The aim is a minimum direct gap of 0.220 eV for Si3Ge (Fmm2), with a tolerance of 0.020 eV. The required strain along [100] under uniaxial stress is located by a series of r2SCAN calculations in VASP. The settings considered here are restricted to -1, 0, +1 and +2 %.

A first calculation at 0 % gives 0.547 eV.

As the value lies above the target and one run alone does not indicate the trend, +1 % is tried next, giving 0.381 eV.

A linear estimate from the last two runs places the target near +2.0 %. The closest setting available is +2 %, and it yields 0.232 eV.

This lies within the tolerance, and the search was concluded after three runs.

All runs described above are listed in the table below in the order in which they were performed.

```
strain (%),minimum direct gap (eV)
0,0.547
1,0.381
2,0.232
```